The task is to find which of 10 crystals that contain silicon has a band gap of 1.21 eV, within 0.07 eV. The band gap is calculated for one candidate at a time, with vdW-DF-C09 in SIESTA 5.4.2. Each candidate has already had its mean nearest-neighbour distance calculated, and these earlier results are summarised below.

```
candidate   structure  mean nearest-neighbour distance (Å)
Ge2SiN4           R3m                                1.885
SiSn4Pb3           Cm                                2.790
SiGeO4           Cmmm                                1.819
SiS2        CdI2 type                                2.326
Si2GeSn5           Cm                                2.655
SiC               R3m                                1.900
Ca3SiN          Pm-3m                                2.572
Ni3Si      Cu3Au type                                2.453
SiSe2       CdI2 type                                2.490
SiTe2       CdI2 type                                2.745
```

Earlier results for crystals that contain silicon show that those with a larger mean nearest-neighbour distance mostly have a smaller band gap, and we use this to guide the choice of the next candidate.

1. For the first candidate, SiSn4Pb3, the calculation gives 0.00 eV.
2. The result is too low, so we pick SiS2, which has a smaller mean nearest-neighbour distance of 2.326 Å. Its calculation gives 1.23 eV.

We have therefore found the crystal in question and can stop here.